Finding the biaxial strain in the (100) plane that gives BaSrO4 (Cmmm) the wanted strain normal to the plane

I am looking for the biaxial strain in the (100) plane at which the strain normal to the plane of BaSrO4 (Cmmm) comes to 0.69 % (within 0.07 %), using MACE-MPA-0 in MACE. For this question I am limited to the settings -1, -0.5, +0.5 and +1 %, and I cannot place runs between them.

At −0.5 % I get 0.34 %. The value so far was too low. Since a crystal that is stretched in a plane usually gets thinner across it, I moved to −1 %, on the side this points to, and obtained 0.68 %. This result lies within the tolerance, and I ended the search at this point.